We wanted to find the biaxial strain in the (0001) plane at which the band gap of MoTeSe (P-6m2) came to 0.877 eV, within 0.010 eV, and answered this with HSE06 calculations in PySCF. The calculations started from structures that had been relaxed with PBE+D3(BJ). The available settings were 0, +0.5, +1 and +1.5 %, and no calculations were made between or beyond them.

A first run was made at +0.5 %. It gave 0.972 eV. As the first value was too high and its trend unknown, a second run was made at +1 %, which gave 0.879 eV. This was within the tolerance of the target, and the search ended after two runs.